## A chosen maximum zone-centre phonon frequency without LO shift sought among crystals of space group C222

Target: a maximum zone-centre phonon frequency without LO shift of 771 cm⁻¹ within 30 cm⁻¹, among 10 crystals of space group C222. Each candidate is calculated in turn with MACE-MPA-0 in MACE 0.3.16. Below are the mean nearest-neighbour distances of all candidates, as calculated earlier.

```
candidate,mean nearest-neighbour distance (Å)
HfNbGe2O8,1.9923
ZrHf3O8,2.0750
HfTiNb2O8,2.0222
GeC2O6,1.4267
MgAuPb8,3.0031
ZrPb2O6,2.0171
In4AuPdSb4,2.8555
Ge2BiSb3Te8,3.0033
Al8Cu3Ru,2.5469
Zr3HfO8,2.0922
```

The search is guided by earlier results for crystals of space group C222: where the mean nearest-neighbour distance is larger, the maximum zone-centre phonon frequency without LO shift is mostly lower.

Candidate 1 is Zr3HfO8, with a maximum zone-centre phonon frequency without LO shift of 688 cm⁻¹. Since the target is undershot, the next candidate is HfNbGe2O8, whose mean nearest-neighbour distance is smaller at 1.9923 Å, and it returns 744 cm⁻¹. This crystal is the one looked for, and the search ends here.